For YSc2In2N5 (Imm2), the task is to tune the strain along [100] under uniaxial stress until the transverse strain is -0.098 %, within 0.020 %. Each setting is calculated with PBE in VASP. The available settings are -1, -0.5, +0.5 and +1 %, and any answer must come from this list.

The search begins at -1 %, with a result of 0.228 %. Our current value was too high. Physics helps here: a crystal that is stretched in one direction usually shrinks across it. That fixes the side of the next setting, +0.5 %, and the run there gave -0.112 %. This lies close enough to the target value of -0.098 %, so no further runs are needed. For exactly -0.098 %, interpolation between the runs gives a setting of about +0.438 %.